For 12 films with (100) faces that contain arsenic, the task is to find one whose ionisation energy equals 5.50 eV within 0.04 eV, by calculating the ionisation energy of single candidates in VASP 6.6.1 with PBE. All structures were relaxed beforehand with PBEsol, and these geometries were kept for the present calculations. The band gap of each candidate is known from earlier calculations and is listed below.

\begin{tabular}{lrrr}
\hline
candidate & crystal structure & film & band gap (eV) \\
\hline
In3SbAs2(100) & I-4m2 & 8.9 Å & 0.69 \\
In2BAsP2(100) & I-4m2 & 3.8 Å & 0.27 \\
Al4GaAs5(100) & Imm2 & 8.0 Å & 1.13 \\
LiBeAs(100) & P4/nmm & 11.2 Å & 1.19 \\
GaIn2Sb2As(100) & Imm2 & 8.8 Å & 0.78 \\
AlGa4As3P2(100) & I-4m2 & 3.9 Å & 1.64 \\
Al2GaAs3(100) & Imm2 & 4.0 Å & 1.77 \\
In3As2P(100) & Imm2 & 8.5 Å & 1.02 \\
Al6SbAs2P3(100) & C2 & 18.0 Å & 0.79 \\
Zr4As4C(100) & I4/mmm & 9.3 Å & 0.30 \\
GaIn2As3(100) & I-4m2 & 4.2 Å & 1.15 \\
CuAsS(100) & Pnma & 11.3 Å & 0.19 \\
\hline
\end{tabular}

Earlier results for films with (100) faces that contain arsenic show that those with a larger band gap mostly have a higher ionisation energy. This is used to guide the choice of candidates.

A first calculation for In3SbAs2(100) gave an ionisation energy of 4.66 eV.

As the last result is too low, AlGa4As3P2(100), with a larger band gap (1.64 eV), was calculated next and gave 5.37 eV.

To bring the value up, the next pick had a larger band gap. It was Al2GaAs3(100), whose band gap was 1.77 eV, and the result was 5.47 eV.

This crystal reproduces 5.50 eV within the tolerance and is therefore the one that was looked for.